Here the task is to find, among 11 crystals that contain phosphorus, a crystal whose estimated Vickers hardness is 23.10 GPa, with a tolerance of 0.40 GPa. Each candidate is calculated separately with PBEsol, running VASP.

Here is the bulk modulus of each candidate, as found in earlier calculations.

| candidate | structure | bulk modulus (GPa) |
|---|---|---|
| GaB5As3P3 | P3m1 | 130.3 |
| B4AsP3 | I-42m | 162.2 |
| In2BAsP2 | P3m1 | 72.2 |
| Al4As3P | Pm | 75.7 |
| In2PN | P-4m2 | 91.2 |
| AlGa2P2N | Imm2 | 107.4 |
| Al2SbP | R3m | 65.6 |
| In3AsPN | Imm2 | 76.8 |
| Al3As2P | Imm2 | 77.0 |
| Ga3AsP2 | Imm2 | 79.3 |
| Al4SbAs2P | Pmm2 | 69.9 |

Earlier results tell me that, for crystals that contain phosphorus, the estimated Vickers hardness mostly follows the bulk modulus. This guides which candidate I try next.

For Al4As3P, the first candidate, I find 5.95 GPa. The result is too low. The next candidate should have a higher bulk modulus, so I take GaB5As3P3, with 130.3 GPa, and obtain 13.63 GPa. That is too low, so I turn to a crystal with a higher bulk modulus: B4AsP3, at 162.2 GPa. It gives 23.22 GPa. This is close enough to the target of 23.10 GPa, so I stop here with this crystal after three runs.